## Candidates among crystals of space group R3 for a wanted minimum direct gap

Here is how I searched 10 crystals of space group R3 for a minimum direct gap of 3.7 eV, within 0.1 eV. The runs used MS2 in VASP, one candidate at a time. All crystal structures come from an earlier relaxation with PBEsol. For guidance I used the mean atomic mass, which is known for all of them:

| candidate | mean atomic mass (u) |
|---|---|
| Cd2GeSnO6 | 51.22 |
| Os4Si3Ge | 114.73 |
| In2CdGeO6 | 51.07 |
| Mg2TiGeO6 | 26.51 |
| Li2NbVO6 | 25.37 |
| Mg2TiSiO6 | 22.06 |
| Mg2ZrTiO6 | 28.37 |
| Y2ScAlO6 | 34.57 |
| Fe4Si3Ge | 47.53 |
| Li2TaNbO6 | 38.37 |

I chose by mean atomic mass. In earlier results for crystals of space group R3, crystals with a higher mean atomic mass mostly have a smaller minimum direct gap.

Y2ScAlO6 came first, with a result of 5.0 eV. Too high. Next was In2CdGeO6, with a higher mean atomic mass of 51.07 u. The result was 1.4 eV. From the last two results, a linear estimate suggests a mean atomic mass of about 40.53 u. So I ran Li2TaNbO6, whose mean atomic mass of 38.37 u is closest. That gave 3.7 eV. This one fits, so I stopped here.